The target is a density of 7.832 g/cm³ for LaInCu2 (Heusler), with an accepted deviation of 0.005 g/cm³. The required strain along [111] under uniaxial stress is found from a series of PET-OMat-S calculations in UPET. No setting other than -4.5, -3, -1.5 and 0 % can be used in a run.

At 0 %, a value of 7.805 g/cm³ is obtained in the first run.
Because stretching a crystal usually lowers its density and the current value is too low, -1.5 % is chosen for the next run. It yields 7.830 g/cm³.
With this result inside the tolerance, the search is complete after two runs.